At what strain along the line at right angles to a shortest lattice vector under uniaxial stress does the mean nearest-neighbour distance of W2SeS3 (single layer) reach 2.4010 Å, within 0.0006 Å? Calculations with Stillinger-Weber in LAMMPS 22 Jul 2025 answer this question. Runs are possible at -1, -0.5, 0, +0.5 and +1 % and at no other setting.

The search starts at -0.5 %, where the value is 2.4043 Å. At this stage the value is too high. Because stretching a crystal usually moves its atoms apart, the search moves to -1 %. The result is 2.4010 Å. This meets the target of 2.4010 Å within the tolerance. The search stops after two runs.